Our goal is to find, among 10 crystals that contain gold, a crystal with a Debye temperature of 333.9 K, to within 5.0 K. The Debye temperature is calculated with PBEsol in the unnamed plane-wave code, one candidate at a time.

We start from what earlier calculations tell us about the volume per atom of each candidate:

```
candidate           volume per atom (Å³)
Rb2CuAuO2 (C2/m)                   25.15
NiAuSnSb (P3m1)                    19.54
Cu2AuPd6Sn3 (Pmmm)                 15.54
InAg2Au (P-3m1)                    18.21
AuSnAs (C2)                        24.18
CdAu2PbTeS3 (Cm)                   26.46
AuPt (R-3m)                        15.94
AuSnSb (Pmn2_1)                    25.29
In7Au4Sb (P-43m)                   23.68
Cu7Au (Fm-3m)                      12.15
```

Earlier results for crystals that contain gold show that those with a larger volume per atom mostly have a lower Debye temperature, and we use this to guide the choice.

First up is NiAuSnSb, with a Debye temperature of 236.1 K.

This is below the target. The next crystal is Cu7Au, whose volume per atom of 12.15 Å³ is smaller. It gives 334.7 K.

This result is close enough to 333.9 K, which makes it the crystal we were after.